Which pressure gives CdHgS2 (P3m1) a density of 6.590 g/cm³, within 0.020 g/cm³? This is found by calculation, with LDA in VASP. The choice is restricted to 0, 2, 4 and 6 GPa.

A first run is made at 0 GPa. It gives 6.404 g/cm³. 4 GPa is tried next because the value so far is too low and pressure raises the density. The result is 6.749 g/cm³.

A straight line through the two latest points meets the target at roughly 2.2 GPa. Next is 2 GPa, the nearest available, giving 6.584 g/cm³. That is within the tolerance, so the search ends here.